For Cs2GaAgCl6 (P-3m1), we look for the strain along [0001] under uniaxial stress that brings the volume per atom to 32.7 Å³, within 0.1 Å³. Each run uses PBE in VASP 6.6.1. Here the calculations cover 0, +0.8, +1.6 and +2.4 % and no other settings.

The first run, at 0 %, gives 32.0 Å³. Right now we are too low. Here the physics helps: stretching a crystal usually gives it more volume. That points us to +1.6 %, which gives 32.5 Å³. If we draw a straight line through the last two points, it reaches the target near +2.24 %. We run the closest available setting, +2.4 %, and get 32.7 Å³. That falls inside the tolerance around the target, and we are done after three runs.